Band gap of InOF (Fddd) as a function of biaxial strain in the (010) plane

Calculations with PBE in SIESTA were used to find the biaxial strain in the (010) plane giving InOF (Fddd) a band gap of 1.12 eV, within 0.01 eV. The set of settings was fixed in advance at -0.75, 0, +0.75 and +1.5 %, so runs could be made at these values only.

The search began at 0 %, which gave 1.19 eV.

The result exceeded the target, but a single run gave no direction. A second run at +0.75 % gave 1.12 eV.

This was within the tolerance, and the search ended after two runs.